Steering the density of states near the Fermi level of ReMoTe2S2 (P-6m2) with the pressure

At what pressure does the density of states near the Fermi level of ReMoTe2S2 (P-6m2) reach 0.419 states/eV per atom, within 0.006 states/eV per atom? Calculations with LDA in GPAW 26.7.0 answer the question. The geometries used here were relaxed in advance with PBE+D3(BJ). Runs were possible at a fixed set of values, namely 0, 1.5, 3, 4.5 and 6 GPa.

The first run, at 0 GPa, gives 0.356 states/eV per atom. The first run sat at one end of the range of settings, and its result came out too low. That leaves settings on one side only. The next run, at 1.5 GPa, gives 0.385 states/eV per atom. Drawing a straight line through the last two results points to about 3.3 GPa. The closest setting we can use is 3 GPa. It gives 0.416 states/eV per atom. It lies within the tolerance of the target. No further run is needed.